Using SevenNet-0 in SevenNet 0.13.0, the shear modulus of 13 crystals that contain palladium is calculated one candidate at a time until one lies within 2 GPa of 38 GPa. The table below lists the volume per atom of each candidate from earlier calculations.

| candidate | structure | volume per atom (Å³) |
|---|---|---|
| BaPdS2 | Imma | 23.196 |
| Ni2PdPt | I4/mmm | 13.347 |
| InPd | CsCl type | 18.109 |
| MnCoNiPd | Pmm2 | 12.609 |
| Fe2Ni5Pd | Pmmm | 11.615 |
| PdSe2 | Pa-3 | 20.265 |
| FePd | NiAs type | 13.982 |
| Co2PdPt | Pmmm | 13.476 |
| PdPt2IrSi4 | Pm | 15.152 |
| Mn2PdPt | Pmmm | 15.227 |
| CrPdSb2 | P-3m1 | 20.983 |
| Fe2CoNi4Pd | Pmmm | 11.707 |
| Mn2FePd9 | P4/mmm | 15.092 |

For crystals that contain palladium, earlier results indicate that the shear modulus is mostly lower where the volume per atom is larger. The choice of candidates follows this.

1. We start with MnCoNiPd, which gives 42 GPa.
2. Above the target, the search moves to a larger volume per atom and takes Co2PdPt (13.476 Å³). This gives 63 GPa.
3. The result for Co2PdPt moved away from the target, against the rule of thumb, so the volume per atom is not all that counts. The search continues. Being above the target, this calls for a larger volume per atom. PdSe2, at 20.265 Å³, gives 5 GPa.
4. From a straight line through the two latest results, the target corresponds to a volume per atom of roughly 16.402 Å³. Among the remaining crystals, Mn2PdPt (15.227 Å³) is closest. Its result is 39 GPa.

The crystal matches the target value 38 GPa within the tolerance, which ends the search.